ZrRuAs (P-62m): density of states near the Fermi level as a function of thickness of a film with (10-10) faces

This entry seeks the thickness of a film with (10-10) faces at which ZrRuAs (P-62m) has a density of states near the Fermi level of 0.64 states/eV per atom. A deviation of 0.01 states/eV per atom is accepted. The runs use PBEsol in the unnamed code. The permitted settings are 5.7, 11.4, 17 and 22.7 Å. Runs at other settings are not possible.

The search starts at 17 Å. The value there is 0.66 states/eV per atom. The value is too high. One run gives no direction. The second run, at 22.7 Å, yields 0.64 states/eV per atom. This is close enough to the target. No further runs are needed.